A screen of crystals that contain barium for a chosen formation energy

The task is to find, among 9 crystals that contain barium, a crystal with a formation energy of −1.799 eV/atom, within 0.060 eV/atom. Each candidate is calculated in turn with MACE-MPA-0 in MACE 0.3.16. Here is the volume per atom of each candidate, as found in earlier calculations.

\begin{tabular}{lrr}
\hline
candidate & structure & volume per atom (Å³) \\
\hline
BaCaPb2O6 & P4/mmm & 15.8 \\
Ba3SrZr2O8 & Amm2 & 17.2 \\
BaSrSn2S6 & Imm2 & 25.4 \\
Ba2SrTi3O9 & P-3m1 & 12.8 \\
Ba3Zr2TiO9 & P4/mmm & 14.7 \\
Ba2CuTeO2 & P4/mmm & 22.3 \\
Ba3ZrHfSnO9 & Amm2 & 15.0 \\
Ba2SrRu3O9 & P4/mmm & 13.1 \\
BaZrS3 & P6\_3/mmc & 26.6 \\
\hline
\end{tabular}

We let earlier results for crystals that contain barium guide the choice. In those, the ones with a larger volume per atom mostly have a higher formation energy.

We start with Ba3ZrHfSnO9, whose formation energy comes out as −3.083 eV/atom. We need to go up, so we try a larger volume per atom: BaSrSn2S6 at 25.4 Å³, which gives −0.983 eV/atom. Drawing a straight line through the two latest results suggests a volume per atom of about 21.4 Å³. The closest remaining candidate is Ba2CuTeO2 (22.3 Å³), which gives −1.774 eV/atom. That meets the target of −1.799 eV/atom, and this crystal is the one we were after.